**Setting the lattice parameter a of BiSbI6 (single layer) by way of the share of I replaced by Br**

The aim is to find the share of I replaced by Br at which BiSbI6 (single layer) has a lattice parameter a of 7.41 Å, to within 0.02 Å. The runs use PBE in VASP 6.6.1. The available settings are 0, 16.7, 66.7, 83.3 and 100 %, and no others.

We start at 83.3 % and get 7.35 Å.

The value is below the target. To see which way the setting acts, we try 100 % and get 7.30 Å.

The linear estimate from the last two runs is about 63 %. The closest available setting is 66.7 %, and it gives 7.41 Å.

That meets the target. At 66.7 %, the value is 7.41 Å, and the search took three runs.